## Matching a set density of states near the Fermi level within crystals that contain tin

Using LDA in FLEUR, the density of states near the Fermi level is calculated candidate by candidate until one of the 11 crystals that contain tin comes within 0.01 states/eV per atom of 0.34 states/eV per atom. The geometries come from an earlier relaxation with PBE+D3(BJ).

Below, each candidate is shown with its mean atomic mass, which is available in advance.

```
candidate          mean atomic mass (u)
TiSnSe4 (C2/m)                    80.41
ReSnS4 (P-6m2)                    72.19
ZrSnSe2S2 (Pm)                    72.00
TiSnSe2S2 (P2/m)                  64.77
NbSnTe4 (P3m1)                   120.34
SnTe2 (CdI2 type)                124.64
SnSeS (R3m)                       76.58
InAuSn (I4mm)                    143.50
TiSnSe2S2 (C2/m)                  64.77
NbSnTe4 (P2/m)                   120.34
TiSn2Te6 (P-3m1)                 116.77
```

Guided by earlier results for crystals that contain tin, the search assumes that a higher mean atomic mass mostly means a higher density of states near the Fermi level.

Starting with TiSnSe4, the calculation gives 0.37 states/eV per atom. Since the value is above the target, a candidate with a lower mean atomic mass is chosen: SnSeS, at 76.58 u. Its result is 0.33 states/eV per atom. With this result, the search has found its crystal.